This section follows a search for the thickness of a film with (11-20) faces that brings the band gap of Zn2CdHgS4 (P3m1) to 2.00 eV, with a tolerance of 0.04 eV, based on PBEsol runs in VASP. Runs are available at 3.9, 5.9, 7.9 and 9.8 Å and at no other settings, which means the setting in question can only be one of these.

The first run, at 3.9 Å, gives 2.42 eV.

With the first run placed at an extreme setting and its result too high, the remaining choices all lay on one side of it. The search therefore continued with 5.9 Å, and the result there was 2.02 eV. The result is within the tolerance of the target, which concludes the search.